Searching crystals of space group Pmmm for a crystal with the wanted density

You want to know which of 10 crystals of space group Pmmm comes to a density of 5.4 g/cm³, give or take 0.2 g/cm³. I work through them one at a time with PET-OMat-S in UPET. The mean atomic mass is known for all candidates, as listed below.

<table>
<tr><th>candidate</th><th>mean atomic mass (u)</th></tr>
<tr><td>ZrHfTi2Si4</td><td>59.7</td></tr>
<tr><td>ZrTi2VSi4</td><td>43.8</td></tr>
<tr><td>Co3PtSi8</td><td>49.7</td></tr>
<tr><td>CuRh3</td><td>93.1</td></tr>
<tr><td>MnFeCo2</td><td>57.2</td></tr>
<tr><td>ZrHf2TiSi4</td><td>76.1</td></tr>
<tr><td>NbV3Si4</td><td>44.8</td></tr>
<tr><td>Mg2Zn3CdO6</td><td>37.8</td></tr>
<tr><td>MnNi2Pt</td><td>91.9</td></tr>
<tr><td>HfTi2VSi4</td><td>54.7</td></tr>
</table>

For crystals of space group Pmmm, earlier results show the mean atomic mass and the density mostly rising together. I use this to pick the next candidate.

My first calculation is for CuRh3 and gives 11.4 g/cm³.

Too high, so I move to a lower mean atomic mass. NbV3Si4 has 44.8 u and comes out at 5.4 g/cm³.

That is within the tolerance, so this is the crystal the search was for.